Density as a selection criterion for crystals that contain nitrogen

A crystal is sought among 17 crystals that contain nitrogen whose density lies within 0.400 g/cm³ of 5.502 g/cm³. The candidates are calculated in turn with MACE-MPA-0, run in MACE 0.3.16.

The search is guided by the mean atomic mass, which is known for all candidates:

| candidate | mean atomic mass (u) |
|---|---|
| Si2GeN4 (Imma) | 26.4 |
| KH2N (I-4) | 13.8 |
| GaIn2N3 (I-4m2) | 56.9 |
| Ta4NbVC2N4 (P3m1) | 79.0 |
| Nb4MoC2N3 (P-6m2) | 53.4 |
| ScGaN2 (R-3m) | 35.7 |
| Ga5InN6 (R3) | 45.6 |
| Y2ScAlN4 (Cm) | 38.2 |
| Co4N (P-43m) | 49.9 |
| AlMoN2 (Pmma) | 37.7 |
| ZnAlNO (Pca2_1) | 30.6 |
| HfSi2Ge3N8 (Pm) | 40.3 |
| MgCN2 (R-3m) | 16.1 |
| LaHfNO2 (I2_12_12_1) | 72.7 |
| Ta2Ru2CN3 (P3m1) | 77.3 |
| Sc2GaInN4 (Pmm2) | 41.3 |
| HfNbCrN3 (P3m1) | 60.9 |

For crystals that contain nitrogen, earlier results indicate that a higher mean atomic mass mostly goes with a higher density. The search uses this relation. The calculation for AlMoN2, the first candidate, gives a density of 6.537 g/cm³. This is too high, so a crystal with a lower mean atomic mass is taken next: ZnAlNO, with 30.6 u. It gives 4.473 g/cm³. A linear estimate places the target near a mean atomic mass of 34.1 u. The next candidate is ScGaN2 (35.7 u), the closest of those remaining, with a result of 5.594 g/cm³. Its result lies within the tolerance, so this is the crystal that was looked for.